Pressure and the volume per atom of BP (wurtzite)

The target was a volume per atom of 11.82 Å³, within 0.02 Å³, for BP (wurtzite), to be reached by choosing the pressure. The calculations were done with vdW-DF-cx in SIESTA 5.4.2. No runs were possible at settings other than 0, 1.5, 3 and 6 GPa.

The search began at 0 GPa, which gave 11.92 Å³.

The value so far was too high. Since pressure lowers the volume per atom, the next run used 1.5 GPa, which gave 11.82 Å³. Since this lay within the tolerance, the search was complete.